Among 11 crystals that contain tantalum, we search for one with an elastic constant C11 of 299.9 GPa within 10.0 GPa. Candidates are computed one by one using SevenNet-l3i5 in SevenNet.

For each candidate, the volume per atom from earlier calculations is shown below.

\begin{tabular}{lr}
\hline
candidate & volume per atom (Å³) \\
\hline
Hf2Ta3C5 (R-3m) & 11.73 \\
Sc2TaNbFe2Ru2 (P4mm) & 15.54 \\
TaNb3Co8 (R3m) & 12.77 \\
Ba2TiTaO6 (Fm-3m) & 13.74 \\
TiTaSiC (R3m) & 13.36 \\
TaAgRu2 (Heusler) & 15.95 \\
Ta2NbN3 (R32) & 11.00 \\
Sr3LiTaO6 (R-3c) & 14.53 \\
TaCo2Cu (P4/mmm) & 12.46 \\
TaNbC2 (P-3m1) & 11.98 \\
Ta3Al3C5 (P6\_3/mmc) & 11.29 \\
\hline
\end{tabular}

The choice of candidates relies on a trend from earlier results for crystals that contain tantalum: a larger volume per atom mostly goes with a lower elastic constant C11.

1. First in line is Sr3LiTaO6, with an elastic constant C11 of 165.5 GPa.
2. Next is TaNb3Co8, whose volume per atom of 12.77 Å³ is smaller. Its result is 335.0 GPa.
3. Next comes TiTaSiC, whose volume per atom of 13.36 Å³ is closest to the linear estimate of 13.13 Å³. Its result is 241.0 GPa.

Combining the completed calculations with the search criterion places the volume per atom of the sought crystal between 12.77 Å³ and 13.36 Å³. None of the untested candidates lies within this window. Among the crystals computed so far, TaNb3Co8 came closest, with 335.0 GPa.